### Selecting from crystals of space group P-3m1 by density

The search covers 9 crystals of space group P-3m1. For each candidate, the unnamed code calculates the density with PBE. The target is 2.865 g/cm³, with a tolerance of 0.100 g/cm³.

The mean atomic mass of every candidate is already known and is listed below.

| candidate | mean atomic mass (u) |
|---|---|
| Pb3Te2Se | 159.30 |
| Cu3Sn2 | 85.61 |
| ScAl3N3 | 23.99 |
| GeSb4Te7 | 121.07 |
| Lu2Se3 | 117.37 |
| Se | 78.97 |
| YSc2Pt2 | 113.80 |
| Ru2C5 | 37.46 |
| As2I3 | 106.11 |

Earlier results for crystals of space group P-3m1 show that those with a higher mean atomic mass mostly have a higher density. This guides the choice of candidates.

Candidate one is Pb3Te2Se. It yields 7.889 g/cm³. The value exceeds the target. A crystal with a lower mean atomic mass is chosen next: ScAl3N3, at 23.99 u. It gives 2.921 g/cm³. The sought crystal has been found. No further candidates are checked.